Which of 13 crystals that contain tin has a minimum direct gap of 1.389 eV, within 0.050 eV? Candidates are calculated one at a time with r2SCAN in GPAW 26.7.0. The geometries were taken from earlier relaxations with PBE+D3(BJ). For all candidates the mean atomic mass is known in advance. The values are:

```
candidate,structure,mean atomic mass (u)
GeSn3Se6S2,P-3m1,80.56
PtSn2Se2S4,P3m1,79.85
HfSnSe2S2,P3m1,86.54
HfSnI8,P2,131.24
Sn5SeS9,P3m1,64.07
TiSn3Se6S2,P-3m1,78.50
SnSeS,C2/m,76.58
SnS2,CdI2 type,60.94
ZrSnSe3S,P3m1,79.82
SnSe2,CdI2 type,92.22
PtSnS4,C2/m,73.67
ZrSnS4,P-3m1,56.36
GeSn2Se6,P-31m,87.10
```

For crystals that contain tin, earlier results indicate that the minimum direct gap is mostly smaller when the mean atomic mass is higher. This rule guided the next choice. The first candidate is TiSn3Se6S2, with a minimum direct gap of 0.490 eV. The value is under the target. Next is ZrSnS4, whose mean atomic mass is lower, at 56.36 u. The result is 1.832 eV. From the last two results, a linear estimate gives roughly 63.67 u for the mean atomic mass. The candidate left that comes nearest is Sn5SeS9 (64.07 u). It gives 1.568 eV. A straight line through the last two results puts the target at a mean atomic mass of about 69.30 u. Of the candidates left, PtSnS4 comes nearest, with 73.67 u, and it gives 1.422 eV. Since the result agrees with 1.389 eV, this crystal is the one that was looked for.